Here the search runs over 11 crystals of four elements, seeking an effective electron mass of 0.69 mₑ within 0.02 mₑ. We compute one candidate at a time, with optB88-vdW in VASP. The crystal structures had been relaxed beforehand with a different method, PBEsol.

For reference, the table below lists the minimum direct gap of every candidate, taken from earlier calculations.

```
candidate   structure  minimum direct gap (eV)
KNaSeO4         P-3m1                    3.652
YScAl2O6       P4/mmm                    2.536
LiInPI            R3m                    1.042
ScInSi2O7          C2                    3.664
Ge5Te2Se2S         Cm                    0.372
Mg2Cd2SO3      P4/mmm                    1.637
Al2SiGeO7          Cm                    3.751
Sr2ZrHfO6        C2/m                    3.967
CsNaSeO4        P-3m1                    3.511
ZrSnPb2O6        I4/m                    2.521
LuScSi2O7          C2                    4.884
```

For crystals of four elements, previous results suggest that the effective electron mass is mostly larger where the minimum direct gap is larger. The choice is guided by this. For the first candidate, KNaSeO4, the calculation gives 0.55 mₑ. The value is below the target, so we turn to a crystal with a larger minimum direct gap. For Sr2ZrHfO6, at 3.967 eV, the result is 0.63 mₑ. That is too low, so next we take a crystal with a larger minimum direct gap: LuScSi2O7, whose minimum direct gap is 4.884 eV. It gives 2.20 mₑ. It is worth recording where this search finishes. The bounds on the minimum direct gap are 3.967 eV and 4.884 eV, fixed by the results so far and by the guiding rule, and no untried crystal falls between them. The best we managed was 0.63 mₑ, for Sr2ZrHfO6, after three runs in total.